Search among films that contain tin for a crystal with a specified ionisation energy

Among 9 films that contain tin, the aim was to find one with an ionisation energy of 7.9 eV within 0.1 eV. The ionisation energy was calculated for one candidate at a time with PBEsol in GPAW. Prior to these calculations, the structures were relaxed with r2SCAN. Previously calculated values of the band gap for the candidates are summarised below.

| candidate | crystal structure | film | band gap (eV) |
|---|---|---|---|
| GeSnTeSe(11-20) | R3m | 8.4 Å | 0.80 |
| Sn3TeSe2(100) | Immm | 8.7 Å | 0.48 |
| PbSnS2(010) | Amm2 | 4.1 Å | 1.32 |
| GeSnSeS(11-20) | R3m | 4.0 Å | 1.13 |
| Si2Sn(100) | I-4m2 | 6.1 Å, H-capped | 1.00 |
| SnS2(001) | Fd-3m | 5.2 Å | 1.17 |
| HfSnO4(110) | I4_1md | 9.6 Å | 2.31 |
| Si5Sn(11-20) | P3m1 | 6.0 Å, H-capped | 1.46 |
| ZnSnSb2(110) | I-42d | 4.4 Å | 0.56 |

Among films that contain tin, earlier results showed that the ionisation energy was mostly higher where the band gap was larger, and candidates were chosen accordingly.

1. For PbSnS2(010), the first crystal calculated, the result was 4.9 eV.
2. The next candidate, HfSnO4(110), was chosen for its larger band gap of 2.31 eV, because the previous value was too low. It gave 7.9 eV.

This value agreed with the target of 7.9 eV within the tolerance, and the crystal was taken as the one sought.